For LaSe (rock salt), the share of La replaced by Y required for a bulk modulus of 77.9 GPa within 0.5 GPa is located by successive PBEsol runs in VASP. Calculations are available only at the following settings: 0, 25, 50, 75 and 100 %.

The search starts at 75 %, giving 84.3 GPa. This is above the target. A second run at 100 % establishes the direction and gives 87.5 GPa. The linear estimate is 25 %. The nearest setting, 25 %, is calculated next and gives 80.0 GPa. From a straight line through the last two runs, the target lies at about 4 %. The run at 0 %, the closest available setting, gives 78.2 GPa. This meets the target of 77.9 GPa within tolerance, and the search stops.